We search 11 crystals that contain germanium for a formation energy of −0.3060 eV/atom, within 0.0200 eV/atom, running MACE-MPA-0 in MACE 0.3.16 on a single candidate at each step.

Earlier calculations provide the following values of the volume per atom for the candidates.

```
candidate,structure,volume per atom (Å³)
Ni3PdSi3Ge,Pm,13.2
SiGeSn2S8,Pmmm,21.9
Mo10Si3Ge3,Fmm2,14.6
Ge3Pb2C,P3m1,24.8
IrRuSiGe,P4mm,13.6
Ge3Sn,Cmmm,22.1
Co2NiPtGe4,Pm,14.2
CrGa4Fe2WGe4,I-42m,15.3
TaWSi2Ge2,P4mm,14.9
PdWGe,P-62m,15.0
Ge2BiSb3Te8,C222,32.6
```

For crystals that contain germanium, earlier results indicate that the volume per atom and the formation energy mostly rise together. The search therefore picks candidates by their volume per atom.

1. The first candidate is CrGa4Fe2WGe4, with a formation energy of −0.0168 eV/atom.
2. To bring the result down toward the target, we choose a smaller volume per atom: Ni3PdSi3Ge with 13.2 Å³, giving −0.4553 eV/atom.
3. From a straight line through the two latest points, the target lies at a volume per atom of about 13.9 Å³. Among the rest, Co2NiPtGe4 with 14.2 Å³ is closest. It returns −0.3115 eV/atom.

With this result, the crystal matches the target, and the search finishes.